Question: at which biaxial strain in the (0001) plane does the strain normal to the plane of SnS2 (CdI2 type) reach 0.7 %, within 0.1 %? Answered by calculations with vdW-DF-cx in SIESTA. Settings that can be run are limited to -1, -0.5, +0.5 and +1 %.

At −1 % the first run gives 1.1 %.

Current value: too high. Since a crystal that is stretched in a plane usually gets thinner across it, the next setting is −0.5 %. Result: 0.6 %.

The target was 0.7 %, and this result is within tolerance. Done.